Choosing the biaxial strain in the (100) plane for GaIn2AuP4 (Pmm2) to reach a set strain normal to the plane

The question here is at which biaxial strain in the (100) plane the strain normal to the plane of GaIn2AuP4 (Pmm2) reaches 1.925 %, within 0.200 %. We answer it with PET-MAD-S 1.6 calculations in UPET 0.3.1. We were able to run the calculations at -2.4, -1.2, +1.2 and +2.4 %, and at no other settings.

A first calculation at +2.4 % gives a value of −2.491 %. With the value too low, the choice of the next setting follows from the fact that a crystal that is stretched in a plane usually gets thinner across it. Accordingly, −1.2 % is tried next, and it yields 1.153 %. Drawing a straight line through the two most recent points gives roughly −2.0 % for the target. The closest setting we can use is −2.4 %, and it yields 2.355 %. No setting among those available is within the tolerance. The results for the neighbouring settings −2.4 % and −1.2 % enclose the target of 1.925 %, and the nearer one is −2.4 % with 2.355 %. If the result varies linearly between them, the target corresponds to about −2.0 %.